A search of crystals that contain copper for a given shear modulus

Problem: find one of 11 crystals that contain copper with a shear modulus of 37.3 GPa, allowing 1.0 GPa. Calculations use EAM in LAMMPS, one candidate at a time.

From earlier calculations, the candidates have the following mean nearest-neighbour distance:

\begin{tabular}{lrr}
\hline
candidate & structure & mean nearest-neighbour distance (Å) \\
\hline
CoCuAg & P3m1 & 2.584 \\
Cu2AgPt & P2 & 2.642 \\
NiCu2Pt & Pmm2 & 2.512 \\
CoCu3 & Pmm2 & 2.526 \\
Co4NiCu & Cm & 2.496 \\
Co2Ni2Cu & Immm & 2.489 \\
TiCu6W & Pmm2 & 2.569 \\
CuAg6Pt7 & Amm2 & 2.713 \\
Cu3Au2 & C2/m & 2.590 \\
TaCoCu & Cmcm & 2.509 \\
Al2CuAg2 & C2/m & 2.787 \\
\hline
\end{tabular}

Among crystals that contain copper, a larger mean nearest-neighbour distance mostly goes with a lower shear modulus, according to earlier results. The search uses this rule.

Start with CoCuAg. The result is 38.6 GPa.

This result is too high. A crystal with a larger mean nearest-neighbour distance is tried next. That is Cu3Au2, with a mean nearest-neighbour distance of 2.590 Å. It gives 47.7 GPa.

The rule of thumb fails for Cu3Au2: its result is further from the target. The mean nearest-neighbour distance does not account for everything, so the search goes on. As the result exceeds the target, the next candidate has a larger mean nearest-neighbour distance. Cu2AgPt (2.642 Å) yields 44.9 GPa.

A straight line through the last two results puts the target at a mean nearest-neighbour distance of about 2.783 Å. Of the remaining candidates, Al2CuAg2 comes nearest (2.787 Å). It gives 37.2 GPa.

Since this agrees with the target 37.3 GPa, the crystal sought has been found.